**Search over biaxial strain in the (001) plane for a target volume per atom in SiO2 (rutile)**

The search described below seeks the biaxial strain in the (001) plane at which SiO2 (rutile) has a volume per atom of 7.765 Å³, within 0.030 Å³, with every run done with PBE in VASP 6.6.1. Runs are available at -2.4, -1.2, 0, +1.2 and +2.4 % and at no other settings, which means the setting in question can only be one of these.

At 0 %, the first value obtained is 8.046 Å³. It is known that stretching a crystal usually gives it more volume. With the current value too high, this pointed the search toward -2.4 %, and the run there gave 7.766 Å³. This satisfies the tolerance, and the search is complete.